## Worked example: the biaxial strain in the (11-20) plane at which ScBO3 (R-3c) reaches a given minimum direct gap

Worked exercise: using PBE in VASP, determine the biaxial strain in the (11-20) plane for which the minimum direct gap of ScBO3 (R-3c) equals 4.209 eV to within 0.010 eV. The calculations can be carried out only at the following settings: -2, -1, 0, +1 and +2 %.

Starting at 0 %, the result is 4.135 eV. We are below the target, but with only one point we cannot say which way to move. A run at -1 % gives 4.175 eV. A linear estimate from the last two runs puts the target at roughly -1.8 %. The nearest setting we can use is -2 %, and there the result is 4.207 eV. The value is now close enough to 4.209 eV, and no further runs are needed.